Of 14 crystals of three elements, one was sought with a minimum direct gap of 1.65 eV, within 0.10 eV. The minimum direct gap was calculated candidate by candidate, using PBE+D3(BJ) in the unnamed code.

For each candidate the mean nearest-neighbour distance had been calculated before. The table gives these values.

| candidate | mean nearest-neighbour distance (Å) |
|---|---|
| AlB3N4 (P-6m2) | 1.561 |
| AlBN2 (Imm2) | 1.629 |
| HfSnS4 (P-3m1) | 2.561 |
| ScTaCl8 (P2) | 2.341 |
| InBiSe3 (R3m) | 2.797 |
| CuAsBr4 (C2/m) | 2.636 |
| CaPTe3 (R-3) | 2.562 |
| Mo3Se5S (Cm) | 2.482 |
| ZrHfBr8 (P2) | 2.546 |
| Ga2TeSe (P6_3mc) | 2.511 |
| MoSeS (R3m) | 2.444 |
| Bi4Te3Se3 (Pm) | 2.891 |
| ZrHfF8 (P2) | 2.123 |
| MgSn3O4 (Pmm2) | 2.113 |

For crystals of three elements, earlier results showed mean nearest-neighbour distance and minimum direct gap moving in opposite directions: where the mean nearest-neighbour distance was larger, the minimum direct gap was mostly smaller. The candidates were chosen accordingly.

A first calculation on Bi4Te3Se3 gave a minimum direct gap of 0.69 eV. To bring the value up toward the target, a smaller mean nearest-neighbour distance was tried: CuAsBr4, at 2.636 Å, which gave 0.26 eV. CuAsBr4 went the wrong way, against the rule of thumb. The mean nearest-neighbour distance evidently did not decide the result alone. Continued. Result too low. Moved to a smaller mean nearest-neighbour distance with ScTaCl8 (2.341 Å): 2.15 eV. A straight line through the last two results put the target at a mean nearest-neighbour distance of about 2.419 Å. Of those left, MoSeS came nearest (2.444 Å) and gave 1.67 eV. MoSeS met the target with 1.67 eV, after four runs.